The question was which of 13 crystals that contain gallium had a minimum direct gap of 0.59 eV, within 0.10 eV. We calculated the minimum direct gap one candidate at a time, with r2SCAN+rVV10 in VASP. The geometries came from an earlier relaxation with PBEsol.

We already had the mean atomic mass for each candidate, as the table below shows.

```json
[
  {"candidate": "Sc2GaInN4", "structure": "P3m1", "mean atomic mass (u)": 41.3},
  {"candidate": "ScGa2In3As6", "structure": "Cm", "mean atomic mass (u)": 81.5},
  {"candidate": "Ga2SiGeO7", "structure": "Cm", "mean atomic mass (u)": 32.0},
  {"candidate": "GaInCu2S4", "structure": "I-4", "mean atomic mass (u)": 55.0},
  {"candidate": "Al2GaInSb4", "structure": "Pm", "mean atomic mass (u)": 90.7},
  {"candidate": "AlGaIn2N4", "structure": "Pm", "mean atomic mass (u)": 47.8},
  {"candidate": "ScGaO3", "structure": "C2/c", "mean atomic mass (u)": 32.5},
  {"candidate": "Al5GaP6", "structure": "Pm", "mean atomic mass (u)": 32.5},
  {"candidate": "Al5GaAs6", "structure": "Pm", "mean atomic mass (u)": 54.5},
  {"candidate": "Al5GaSb6", "structure": "Pm", "mean atomic mass (u)": 77.9},
  {"candidate": "Al2Ga3Sb3As2", "structure": "Cm", "mean atomic mass (u)": 77.8},
  {"candidate": "GaAlN2", "structure": "P4/mmm", "mean atomic mass (u)": 31.2},
  {"candidate": "MgScGa3CdO8", "structure": "R3m", "mean atomic mass (u)": 37.1}
]
```

Among crystals that contain gallium, earlier results showed a higher mean atomic mass mostly going with a smaller minimum direct gap, and that guided which candidate we picked.

The first candidate was GaAlN2, and its minimum direct gap came out as 2.85 eV.

The value was too high. Next came Al2Ga3Sb3As2, a crystal with a higher mean atomic mass (77.8 u), and it gave 0.74 eV.

Going by a straight line through the two latest results, we wanted a mean atomic mass near 81.1 u. That pointed to ScGa2In3As6, with 81.5 u, which gave 0.60 eV.

That result met the target, and we were done after three runs.